**Strain along [111] under uniaxial stress required for a target Fermi velocity of LaInCu2 (Heusler)**

The strain along [111] under uniaxial stress is sought at which LaInCu2 (Heusler) has a Fermi velocity of 5.121 ×10⁵ m/s within 0.020 ×10⁵ m/s. Each run is a PBEsol calculation in FLEUR. Runs can be performed at -4.5, -3, -1.5 and 0 % and at no other setting.

Starting at 0 % gives 5.409 ×10⁵ m/s. With the first run at an extreme setting giving too high a value, the search can continue on one side only. It continues with -3 %, which gives 5.153 ×10⁵ m/s.

The last step fell short in the right direction, so -4.5 %, further on, comes next: 5.066 ×10⁵ m/s. The search ends without a match. Settings -4.5 % and -3 % are neighbours whose results bracket 5.121 ×10⁵ m/s, yet both fall outside the tolerance. Closest is -3 %, at 5.153 ×10⁵ m/s, and a straight line between the two results meets the target near -3.6 %.